The aim here is to find the share of Fe replaced by Co at which MnFe3 (R-3m) attains a lattice parameter c of 2.389 Å, to within 0.002 Å. The lattice parameter c is computed with PBEsol in VASP. No settings other than 0, 16.7, 50, 83.3 and 100 % were considered in the runs.

The search opens with a run at 83.3 %, which gives 2.425 Å. This is too high, and a single run does not show which way to go, so a second run is made at 50 %. It gives 2.414 Å.

That moved toward the target without reaching it. Continuing in the same direction to 0 % gives 2.389 Å. That result is close enough to the target, so no further runs are needed. In total the search took three runs.